Among 11 crystals that contain carbon, the aim was a bulk modulus of 53 GPa to within 8 GPa. Each candidate was calculated in turn with PET-MAD-S 1.6 in UPET. Each candidate's volume per atom, taken from earlier calculations, is given in the table.

| candidate | structure | volume per atom (Å³) |
|---|---|---|
| Hf3Nb5C7N | Amm2 | 11.6 |
| Ta3WC4 | C2/c | 10.9 |
| Si2Ge3C5 | Cm | 11.4 |
| HfNbW4C6 | P3m1 | 10.8 |
| Si5Ge3PbC3 | Cm | 16.6 |
| Si4Ge5Sn2C | Cm | 21.3 |
| GePb2C | P3m1 | 25.3 |
| TiGeC2 | P6_3mc | 12.6 |
| Zr4HfC2N3 | Cm | 12.4 |
| TiTa5Al2C4 | P3m1 | 13.1 |
| Si10Ge5C | P1 | 19.4 |

The choice was guided by earlier results for crystals that contain carbon: a larger volume per atom mostly went with a lower bulk modulus. The bulk modulus of HfNbW4C6, the first candidate, was 289 GPa. The value exceeded the target, so we moved to a larger volume per atom and took GePb2C (25.3 Å³), which gave 55 GPa. It met the target of 53 GPa, so no further crystals were examined.